# Finding the share of In replaced by Al that gives InN (wurtzite) a set lattice parameter a

At which share of In replaced by Al does the lattice parameter a of InN (wurtzite) reach 3.255 Å, within 0.030 Å? PBEsol calculations in Quantum ESPRESSO 7.5 answer this. No setting other than 0, 25, 50, 87.5 and 100 % can be run.

At 50 %, the first result is 3.307 Å.

The result is above the target, and the direction to move is not yet known. A run at 25 % gives 3.422 Å.

Since the step went the wrong way, 87.5 % on the other side is next. It gives 3.164 Å.

The target 3.255 Å is bracketed by the neighbouring settings 50 % and 87.5 %, but neither result is close enough, so the search stops without a hit. 50 % is closest at 3.307 Å. Interpolating linearly yields about 64 %.